This search varies the biaxial strain in the (110) plane for Cr2FeRuN (P4/mmm). The target is a density of 8.562 g/cm³, give or take 0.020 g/cm³. The calculations use PBEsol in Quantum ESPRESSO 7.5. The settings available for runs are -1, 0, +1 and +2 %, and no others.

First run: at 0 %, the value is 8.793 g/cm³.

So far the result is too high. Since stretching a crystal usually lowers its density, the next run uses +2 %. The result is 8.566 g/cm³. This is close enough to the target of 8.562 g/cm³. The search is complete.